Our goal was an in-plane stress of −9.18 GPa, within 0.90 GPa, for Ti3SiO8 (C2/m). The question was which biaxial strain in the (001) plane gave this, and we found out by calculation with rigid-ion Morse in LAMMPS. We restricted ourselves to -2, -1, +1 and +2 %, because no calculations could be carried out at any other setting.

We started at −1 % and got −4.70 GPa. We were too high at this stage. Since more stretching needs more tensile stress, we moved to −2 %, on the side that should correct this. That run gave −9.61 GPa. This was within the tolerance, so the search stopped here.